The task is to find, among 13 crystals of three elements, a crystal with a longitudinal speed of sound of 2.75 km/s, give or take 0.20 km/s. Calculations with PET-OMAD-S, carried out in UPET, are made for one candidate after another.

The table below lists, for each candidate, the volume per atom obtained in earlier calculations.

| candidate | structure | volume per atom (Å³) |
|---|---|---|
| LuBO3 | R-3c | 11.59 |
| CsAg4Se3 | P4/mmm | 24.39 |
| Hf3NbN4 | Cmmm | 11.17 |
| Mg4PBr5 | P-62m | 27.93 |
| Ti3CN2 | C2/c | 9.46 |
| YZrN2 | R-3m | 12.82 |
| Si3Ge3N8 | P3 | 11.44 |
| Sc6GaN7 | R-3m | 10.88 |
| TaNbW2 | P4/mmm | 16.53 |
| Zn4CdS5 | R3m | 20.26 |
| K4HCl3 | Pm-3m | 29.25 |
| Na2IBr | P4/mmm | 29.70 |
| K2AuP | Cmcm | 27.21 |

Since earlier results for crystals of three elements show that a larger volume per atom mostly goes with a lower longitudinal speed of sound, the volume per atom of each candidate serves as a guide in choosing which one to try.

We start with LuBO3, for which the calculation gives 4.76 km/s. Since the value lies above the target, we turn to a crystal with a larger volume per atom, namely Zn4CdS5 with 20.26 Å³, and obtain 5.01 km/s. The result for Zn4CdS5 moved away from the target, against the rule of thumb, so the volume per atom is clearly not all that counts. The search continues nonetheless. Being above the target, the result points toward a larger volume per atom, so we calculate K2AuP (27.21 Å³) and find 2.75 km/s. Because this result meets the target of 2.75 km/s within the tolerance, this crystal is the one the search was after.